Adjusting strain along [001] under uniaxial stress to reach a target band gap in Mg5ZnO6 (P2/m)

This section finds the strain along [001] under uniaxial stress at which the band gap of Mg5ZnO6 (P2/m) comes to 3.610 eV, within 0.009 eV, using calculations with PBE in FLEUR MaX-R8.1. Calculations are available only at -3.6, -2.4, -1.2 and 0 %.

A first run at 0 % yields 3.429 eV. The search began at the end of the range of settings, where the result came out too low. This leaves settings on one side only. With -1.2 % the calculation gives 3.499 eV.

On a straight line through the last two runs, the target falls at roughly -3.1 %. The next run is therefore at -3.6 %, which gives 3.605 eV. The target is reached within the tolerance, and the search finishes here.